This section finds the strain along [001] under uniaxial stress that gives Li2CdSiS4 (I-4) a volume per atom of 21.238 Å³, within 0.007 Å³. All runs used PBE as implemented in the unnamed plane-wave code. Only -3, -2, -1 and 0 % are available as settings for the runs.

We started at 0 %. This gives 21.259 Å³. It is known that stretching a crystal usually gives it more volume. The result so far was too high, so the next setting was -1 %. This gave 21.222 Å³. The search ended without a setting that meets the tolerance. The results for the neighbouring settings -1 % and 0 % bracket the target of 21.238 Å³, yet both miss it. -1 % comes closest, at 21.222 Å³. A linear fit between the two points crosses the target at about -0.6 %.